**Picking a crystal by its ionisation energy: a look at films that contain zinc**

Among 10 films that contain zinc, we calculate the ionisation energy of one candidate at a time with LDA in VASP, looking for one within 0.030 eV of 5.873 eV. The atomic positions and cell shapes come from an earlier relaxation with PBE.

We can start from earlier results, which give the following values of band gap for the candidates.

```
candidate         crystal structure    film  band gap (eV)
ZnO(10-10)                 wurtzite   5.7 Å          1.287
Zn2CdSe2S(010)                   Cm   4.1 Å          2.171
ZnSiN2(11-20)                  P3m1   9.2 Å          1.035
MgZnO2(11-20)                  P3m1   9.9 Å          1.982
ZnSnO3(0001)                    R-3  14.3 Å          1.633
ZnCd2SeS2(11-20)               P3m1   8.3 Å          1.533
MgZnSe2(10-10)               P6_3mc   3.6 Å          2.295
ZnSe2(110)                     Pa-3   9.0 Å          0.747
ZnCdTeSe(11-20)                 R3m  19.7 Å          0.841
ZnHgSe2(11-20)                 P3m1   8.5 Å          1.084
```

For films that contain zinc, earlier results show that band gap and ionisation energy tend to rise together: a larger band gap mostly means a higher ionisation energy. We use this to pick the next candidate.

We start with MgZnSe2(10-10), which comes out at 6.202 eV.

The result is above the target, so we turn to a crystal with a smaller band gap, namely MgZnO2(11-20) (1.982 eV), which gives 6.113 eV.

The linear estimate from the last two results is a band gap of about 1.138 eV. That makes ZnHgSe2(11-20), with 1.084 eV, the nearest remaining match, and it gives 5.892 eV.

That matches the target of 5.873 eV, so this crystal is the one the search was after.